The question in this section is which of 10 crystals that contain selenium has a band gap of 1.18 eV, to within 0.02 eV. The band gap was calculated one candidate at a time with LDA in SIESTA 5.4.2.

For each of the candidates, the formation energy is known from previous calculations. These values are given below.

```
candidate            formation energy (eV/atom)
ReSeS (P-6m2)                           -0.2815
Zn2TeSe (P3m1)                          -0.3588
TiSnSe3S (Cm)                           -0.7875
MoPbSe2S2 (Cm)                          -0.3955
Cd2Pb2TeSeS2 (Amm2)                     -0.4062
GaTlTeSe (P-3m1)                        -0.2087
LiInSe2 (P-4m2)                         -0.8750
Zn4Te3Se (Pm-3m)                        -0.1647
ScSnSe2I (I-4m2)                        -0.9857
Al4Se3S3 (P2/m)                         -1.0448
```

The choice of candidates was guided by earlier results for crystals that contain selenium, in which a higher formation energy is mostly accompanied by a smaller band gap. The first candidate is Cd2Pb2TeSeS2, and its band gap comes out as 0.57 eV. Since the result is too low, I moved to LiInSe2, whose formation energy is lower at -0.8750 eV/atom, and this gives 1.19 eV. As this falls within the tolerance, this crystal is the one sought, and no further crystals were examined.